Among 8 crystals of space group I-42m that contain oxygen, a crystal with a density of 5.56 g/cm³ within 0.10 g/cm³ is sought. The density is calculated for one candidate at a time, with PBEsol+U in VASP.

The table below lists the known mean atomic mass of each candidate.

```
candidate  mean atomic mass (u)
Be3HgO4                    36.5
Cu2GeO4                    37.7
AlCd2AgO4                  53.0
MgBe3O4                    14.4
Be3CdO4                    25.4
Cu2SnO4                    44.3
Cu2SiO4                    31.3
CaBe3O4                    16.4
```

For crystals of space group I-42m that contain oxygen, earlier results indicate that the density is mostly higher where the mean atomic mass is higher. Candidates are chosen accordingly.

The first candidate is CaBe3O4, with a calculated density of 3.15 g/cm³. With the result too low, Cu2GeO4 is calculated next, as its mean atomic mass of 37.7 u is higher. The value obtained is 5.50 g/cm³. This result is close enough to 5.56 g/cm³, and the crystal is taken as the one sought. In total, two runs were made.